The question addressed here is what share of Re replaced by Fe gives TiRe (CsCl type) a density of states near the Fermi level of 0.480 states/eV per atom, to within 0.020 states/eV per atom. Each step is a calculation with PBEsol, carried out in VASP. The available settings are limited to 0, 25, 50, 75 and 100 %.

Run 1 is at 75 % and gives 0.572 states/eV per atom. Too high so far. To establish the direction, a second point is taken at 25 %, which yields 0.773 states/eV per atom. From a linear estimate the target should lie at roughly 98 %. The run is made at 100 %, the closest available setting, and returns 0.467 states/eV per atom. The value is accepted, being within the tolerance, and the search ends.